To find a crystal with an ionisation energy of 8.53 eV, within 0.20 eV, candidates from a set of 13 films with (100) faces that contain oxygen are calculated one by one. The calculations use r2SCAN in VASP.

Listed below is the mean nearest-neighbour distance for each candidate, known from calculations carried out earlier.

| candidate | crystal structure | film | mean nearest-neighbour distance (Å) |
|---|---|---|---|
| SiGeO4(100) | Cmmm | 12.3 Å | 1.766 |
| SiO2(100) | P4_12_12 | 7.6 Å | 1.615 |
| NaSbO3(100) | Pnma | 5.5 Å | 1.995 |
| NbVO4(100) | P-42_1m | 9.4 Å | 1.902 |
| K2Zn6O7(100) | P4_2/mnm | 10.8 Å | 2.015 |
| Sr2MgWO6(100) | I4/m | 11.1 Å | 2.007 |
| GeSnO4(100) | I-4m2 | 3.9 Å | 1.860 |
| BiPO4(100) | Cmcm | 10.5 Å | 1.673 |
| LaZnSbO(100) | P4/nmm | 4.2 Å | 2.419 |
| Li2SO4(100) | P2_1/c | 8.1 Å | 1.595 |
| NbSi2BiO8(100) | I-4m2 | 3.4 Å | 1.706 |
| Na2TeO3(100) | Pma2 | 10.6 Å | 2.037 |
| Hf2N2O(100) | C2/m | 11.1 Å | 2.073 |

Among films with (100) faces that contain oxygen, earlier results suggest that the ionisation energy mostly falls as the mean nearest-neighbour distance rises. The search uses this to choose the next candidate. For the first candidate, GeSnO4(100), the calculation gives 7.98 eV. To bring the result up, the search picks a crystal with a smaller mean nearest-neighbour distance: SiGeO4(100) (1.766 Å). It gives 8.44 eV. With this result the search is complete. It took two runs in total.